The aim of this search is a band gap of 5.81 eV within 0.10 eV among 9 crystals of space group C2/m. The band gap of each candidate was calculated individually with GLLB-SC in GPAW. Prior to these calculations, the crystal structures were relaxed with HSE06. The mean atomic mass of each candidate is already known and is listed in the following table.

| candidate | mean atomic mass (u) |
|---|---|
| Nb2O5 | 38 |
| V2Zn2O7 | 31 |
| In2Ge2O7 | 44 |
| CdHg2C3N6 | 53 |
| KTlO | 86 |
| ZrO2 | 41 |
| Ta2O5 | 63 |
| SnPb5Te6 | 160 |
| AlWO4 | 46 |

Among crystals of space group C2/m, a higher mean atomic mass has mostly gone with a smaller band gap in earlier results, and I chose candidates accordingly.

The first candidate is ZrO2, whose band gap comes out as 7.73 eV.

The value is above the target. Moving to a higher mean atomic mass, I calculated Ta2O5, whose mean atomic mass is 63 u, and found 5.77 eV.

The search therefore ends here, with this crystal as the one sought.